Search over strain along [0001] under uniaxial stress for a target density of InAlN2 (P3m1)

Goal: the strain along [0001] under uniaxial stress at which the density of InAlN2 (P3m1) reaches 5.437 g/cm³, within 0.006 g/cm³. Calculations use PET-OMat-S in UPET. Calculations can be done for -4.5, -3, -1.5 and 0 % and for no other settings.

The first run is at -3 %. It gives 5.402 g/cm³. Stretching a crystal usually lowers its density. The value so far is too low. So -4.5 % is tried next. It gives 5.436 g/cm³. This lies within the tolerance. The search ends.